### Shear modulus as the selection criterion among crystals that contain nitrogen

Among 8 crystals that contain nitrogen, one with a shear modulus of 75 GPa, within 2 GPa, was sought. Candidates were calculated one after another with CHGNet 0.3.0 in the chgnet package.

The table below records the volume per atom of each candidate, taken from earlier calculations.

| candidate | volume per atom (Å³) |
|---|---|
| Sc2AlN3 (Immm) | 10.50 |
| ScN (rock salt) | 11.56 |
| MgBe2N2 (P-3m1) | 7.74 |
| Y3InN4 (Cmmm) | 14.50 |
| Si3N4 (I-43d) | 9.75 |
| AlIn3N4 (R3m) | 14.66 |
| ZnGeN2 (P3m1) | 12.01 |
| NbPbNO2 (P4/mmm) | 13.84 |

The choice of candidates followed a trend seen in earlier results for crystals that contain nitrogen: where the volume per atom was larger, the shear modulus was mostly lower.

1. The first calculation, for ZnGeN2, returned 41 GPa.
2. Since the value fell short of the target, Si3N4 was chosen for its smaller volume per atom of 9.75 Å³. Its result was 123 GPa.
3. From the last two points, a straight line gave about 11.07 Å³ for the volume per atom at the target. ScN, with 11.56 Å³, was nearest among those left and gave 67 GPa.
4. A straight line through the two latest results set the target near a volume per atom of 11.30 Å³, so Sc2AlN3, at 10.50 Å³, was calculated next. It gave 79 GPa.

Search outcome: no match after four runs. Expected volume per atom of the wanted crystal, from the data and the search rule: 10.50 Å³ to 11.56 Å³. Untried candidates in that range: none. Closest result: Sc2AlN3, 79 GPa.